We are looking for a crystal with an ionisation energy of 4.3 eV, give or take 0.1 eV, among 13 films that contain arsenic. Each candidate is calculated in turn with PBEsol, using the unnamed plane-wave code.

Earlier calculations give the following values of mean nearest-neighbour distance for the candidates.

```
candidate              crystal structure                    film  mean nearest-neighbour distance (Å)
Ga3As2P(100)                        Imm2                   3.9 Å                               2.3355
RhAsTe(001)                        P2_13                  15.4 Å                               2.4877
SrMg2As2(11-20)                    P-3m1                  13.2 Å                               2.7293
Ga5AsP4(010)                          Cm                   7.8 Å                               2.3414
AlGaInAs3(10-10)                  P6_3mc                   7.1 Å                               2.4611
Al2Ga3Sb4As(100)                    Imm2                   4.3 Å                               2.5540
GaAlAs2(11-20)                       R3m                   6.0 Å                               2.4415
Sc5Al5In10As4N16(010)                  –  8 Å, As at the surface                               2.0310
AlGaAsP(010)                          Cm                  17.7 Å                               2.3740
AsP(11-20)                           R3m                  12.7 Å                               2.3318
AlInAs2(11-20)                       R3m                  12.5 Å                               2.4893
AlGa2In3As3P3(010)                    Cm                   6.1 Å                               2.4287
LiMgAs(100)                       P4/nmm                   7.9 Å                               2.5213
```

As a guide: in earlier results for films that contain arsenic, a larger mean nearest-neighbour distance usually came with a lower ionisation energy.

1. Starting with Al2Ga3Sb4As(100): 4.9 eV.
2. As the result is above the target, the next candidate should have a larger mean nearest-neighbour distance. SrMg2As2(11-20), at 2.7293 Å, comes out at 4.3 eV.

That is the one. Two runs in all.